At which biaxial strain in the (001) plane does ZrHf2Ti2N5 (Imm2) reach a density of 9.19 g/cm³, within 0.02 g/cm³? This is determined by calculations with PET-OMAD-S in UPET. No runs are provided outside the set 0, +1, +2 and +3 %.

Run 1: 0 %, result 9.54 g/cm³. The current value is too high. Since stretching a crystal usually lowers its density, the next setting is +1 %, which gives 9.42 g/cm³.

Fitting a straight line to the last two results puts the target near +2.9 %. The run at +3 %, the closest available setting, gives 9.18 g/cm³. The result matches 9.19 g/cm³ within the tolerance. The search ends after three runs.